We want the band gap of La2Zr2O7 (Fd-3m) to equal 4.149 eV, within 0.010 eV. The setting we vary is the share of Zr replaced by Hf. Each run is a PBE calculation in the unnamed code. Keep in mind that only a few settings are available. They are 0, 25, 50, 75 and 100 %.

At 25 %, the first calculation yields 4.016 eV. The result is below the target. We do not yet know the direction to move. We try 50 % and get 4.080 eV.

A straight line through the two latest points crosses the target at roughly 77 %. So we go to 75 %, the nearest setting. This gives 4.147 eV. We have hit the target within the tolerance. The search is over.